**A screen of crystals of space group C2/m for a chosen formation energy**

Among 12 crystals of space group C2/m, we look for a formation energy of -2.0958 eV/atom, give or take 0.1000 eV/atom. The candidates are calculated one after another using PBEsol in VASP.

Below, each candidate is listed with its mean atomic mass, which we already know.

| candidate | mean atomic mass (u) |
|---|---|
| Li2CdSiO4 | 27.3 |
| Zn2As2O7 | 35.7 |
| Pt3Se4S2 | 107.2 |
| Hf2Al2O7 | 47.5 |
| InCuSe2 | 84.1 |
| BiSbTe4 | 140.2 |
| Ta2Nb3N5 | 71.1 |
| La3Sc2N5 | 57.7 |
| YInBN3 | 42.8 |
| Ca2TiMn2O8 | 28.1 |
| Pt2WSnS8 | 79.1 |
| Cu2P2Se7 | 67.4 |

Earlier results give us a hint for crystals of space group C2/m. Those whose mean atomic mass is higher mostly have a formation energy that is higher, so we pick candidates with that in mind.

1. For BiSbTe4, the first candidate, we obtain -0.0616 eV/atom.
2. Too high. We move to Pt2WSnS8, whose mean atomic mass is lower at 79.1 u, and get -0.3722 eV/atom.
3. We need to come down, so we try a lower mean atomic mass: Li2CdSiO4 at 27.3 u, which gives -2.0594 eV/atom.

That meets the target of -2.0958 eV/atom, and this crystal is the one we were after.